### Matching a target density within a set of crystals that contain selenium

Which of 9 crystals that contain selenium has a density of 6.4 g/cm³, within 0.1 g/cm³? We calculate the density with PBEsol in VASP, one candidate at a time.

The following table gives the known mean atomic mass for each candidate.

```json
[
  {"candidate": "PtSn3Se2S6", "structure": "R-3m", "mean atomic mass (u)": 75},
  {"candidate": "KInH2Se2", "structure": "Pm", "mean atomic mass (u)": 52},
  {"candidate": "Mg6Te5Se", "structure": "P-3m1", "mean atomic mass (u)": 72},
  {"candidate": "NbVSe4", "structure": "Cmmm", "mean atomic mass (u)": 77},
  {"candidate": "Sb2Te2Se", "structure": "C2/m", "mean atomic mass (u)": 116},
  {"candidate": "TiSn3Se2S6", "structure": "Cm", "mean atomic mass (u)": 63},
  {"candidate": "Pb2SeS", "structure": "P4/nmm", "mean atomic mass (u)": 131},
  {"candidate": "AlAuSe2", "structure": "R3m", "mean atomic mass (u)": 95},
  {"candidate": "Zr2Se3S", "structure": "C2", "mean atomic mass (u)": 75}
]
```

Among crystals that contain selenium, earlier results show the density mostly rising with the mean atomic mass: a higher mean atomic mass usually means a higher density. This guides the search.

First we calculate KInH2Se2 and obtain 3.9 g/cm³. Too low. Next is Sb2Te2Se, whose mean atomic mass is higher, at 116 u. Its result is 6.4 g/cm³. We are within the tolerance now, so the search stops here with this crystal after two runs.